Searching crystals of three elements for a chosen band gap

The question is which of 9 crystals of three elements has a band gap of 0.814 eV, within 0.050 eV. We calculate the band gap one candidate at a time, with PBEsol in Quantum ESPRESSO. The following table lists the formation energy for each candidate, taken from earlier calculations.

<table>
<tr><th>candidate</th><th>structure</th><th>formation energy (eV/atom)</th></tr>
<tr><td>MnFe7Pt8</td><td>Cmmm</td><td>−0.22</td></tr>
<tr><td>Pt4Se3S5</td><td>Cm</td><td>−0.41</td></tr>
<tr><td>Hf2GeO6</td><td>Immm</td><td>−2.68</td></tr>
<tr><td>Cd3HgTe4</td><td>Cm</td><td>−0.30</td></tr>
<tr><td>HfTi4N5</td><td>R-3m</td><td>−1.94</td></tr>
<tr><td>BaSb2O6</td><td>P-31m</td><td>−1.94</td></tr>
<tr><td>CrSiPb</td><td>C2</td><td>0.32</td></tr>
<tr><td>Ca4P2O</td><td>I4/mmm</td><td>−1.74</td></tr>
<tr><td>Co6NiRh</td><td>Pm</td><td>0.05</td></tr>
</table>

In earlier results for crystals of three elements, the formation energy and the band gap mostly move in opposite directions: a higher formation energy tends to come with a smaller band gap. This informs which candidate we take.

Our first choice is CrSiPb. The result is 0.000 eV. The value falls short, so we go to Cd3HgTe4, whose formation energy of −0.30 eV/atom is lower. We obtain 0.201 eV. Since the value is too low, we pick a candidate with a lower formation energy. That is Pt4Se3S5, at −0.41 eV/atom, which yields 0.817 eV. This is the crystal we were looking for, and the search ends here.